Goal: among 13 crystals that contain titanium, find one whose effective electron mass is 0.76 mₑ, allowing 0.04 mₑ either way. We run LDA+U in SIESTA for one candidate at a time. These calculations start from structures that had already been relaxed with PBEsol. From previous calculations, we already know the band gap of every candidate. They are listed below.

| candidate | band gap (eV) |
|---|---|
| ZrTiPb2O6 (P4/mcc) | 2.110 |
| HfTi2Pb3O9 (Pmm2) | 2.401 |
| TiSnPb2O6 (Pmm2) | 1.931 |
| BaSrZrTiO6 (Pmm2) | 2.679 |
| Ca2TiSnO6 (Pmm2) | 2.617 |
| ZrTiO4 (I4_1md) | 2.623 |
| TiO2 (P3_221) | 3.818 |
| Sr2HfTiO6 (I4/m) | 2.985 |
| BaSr2Ti3O9 (P-3m1) | 2.188 |
| Mg2TiSnO6 (R3) | 3.228 |
| Li4Ti2SiGeO10 (P-4m2) | 3.769 |
| Ti2SnPb3O9 (Pmm2) | 1.915 |
| Ba2CaTi4PbO12 (I4/mmm) | 2.087 |

In earlier results for crystals that contain titanium, the crystals with a larger effective electron mass were mostly the ones with a larger band gap, so we use the band gap to guide the search.

The first candidate, TiSnPb2O6, gives 0.53 mₑ.

The result is below the target, so we move to a larger band gap and try BaSr2Ti3O9, at 2.188 eV. It gives 0.60 mₑ.

A straight line through the last two results puts the target at a band gap of about 2.775 eV. Of the candidates left, BaSrZrTiO6 comes nearest (2.679 eV), and it gives 0.62 mₑ.

Since that falls short, we go for a larger band gap. Sr2HfTiO6, with a band gap of 2.985 eV, gives 0.75 mₑ.

So this crystal matches within the tolerance, and the search stops here.